For Sr2MgTeO6 (P4/mmm), I searched for the pressure that gives a lattice parameter c of 8.0341 Å within 0.0100 Å, using calculations with r2SCAN+D4 in VASP 6.6.1. The settings available to me were 0, 2, 4 and 6 GPa, and no others.

At 0 GPa, where I began, the value came out as 8.2366 Å. The value so far was too high. Since pressure usually shortens the lattice parameters, I moved to 2 GPa, which gave 8.1645 Å. Using the last two runs for a linear estimate, I expected the target at roughly 5.6 GPa. At 6 GPa, the closest setting I had, the result was 8.0408 Å. That is close enough to the target of 8.0341 Å, and the search ended after three runs.

All of the runs from this section are summarised below in the order they were made.

```
pressure (GPa)   c (Å)
0               8.2366
2               8.1645
6               8.0408
```